## Pressure required for a target density in In2Se3 (P6_1)

The question addressed is at which pressure the density of In2Se3 (P6_1) comes to 5.83 g/cm³, within 0.02 g/cm³. It is answered with LDA calculations in VASP 6.6.1. No settings other than 0, 0.5, 1, 1.5 and 2 GPa can be used for runs.

A value of 5.64 g/cm³ results from the initial run at 0 GPa.

The value obtained so far is too low. Since pressure raises the density, 0.5 GPa was run next, and 5.74 g/cm³ was obtained.

A linear estimate from the last two runs places the target at about 0.95 GPa. The run is made at 1 GPa, the nearest available setting, and gives 5.84 g/cm³.

The target of 5.83 g/cm³ is thereby met within the tolerance. No further runs are needed.